Among 15 films with (100) faces, an electron affinity of 2.00 eV, within 0.10 eV, is sought. Each candidate is calculated in turn with PBE0@PBE in GPAW 26.7.0. The crystal structures had been relaxed with PBE before these calculations.

Values of the band gap, taken from earlier calculations, are listed for all candidates.

| candidate | crystal structure | film | band gap (eV) |
|---|---|---|---|
| CaPbO2(100) | Pmma | 4.9 Å | 3.778 |
| GaAlAs2(100) | C2 | 8.1 Å | 2.397 |
| KLaPdO3(100) | C2/m | 13.0 Å | 2.823 |
| Al2BN3(100) | Cmc2_1 | 4.5 Å | 3.603 |
| Ge4Se5S3(100) | C2 | 15.3 Å | 2.988 |
| CaCdF4(100) | Pmmn | 7.8 Å | 6.682 |
| GaIn2N3(100) | Cmc2_1 | 5.2 Å | 1.800 |
| Al2Ga3As5(100) | Imm2 | 6.1 Å | 1.552 |
| Si2CN4(100) | Aea2 | 8.3 Å | 5.761 |
| AlIn2As3(100) | I-4m2 | 8.5 Å | 2.209 |
| MgZnO2(100) | Pmn2_1 | 6.6 Å | 4.658 |
| Ga3As2P(100) | Imm2 | 6.0 Å | 1.724 |
| AlB2N3(100) | I-4m2 | 6.8 Å | 3.572 |
| GeSnO4(100) | Cmmm | 9.8 Å | 2.665 |
| AlGa4As5(100) | I-4 | 18.2 Å | 1.946 |

Within films with (100) faces, earlier results show band gap and electron affinity mostly moving in opposite directions, a larger band gap with a smaller electron affinity. This guides the search.

The first candidate is MgZnO2(100), with an electron affinity of 2.99 eV. Too high. Next is a crystal with a larger band gap: Si2CN4(100), at 5.761 eV. It gives 2.01 eV. The target of 2.00 eV is met by Si2CN4(100), at 2.01 eV, after two runs.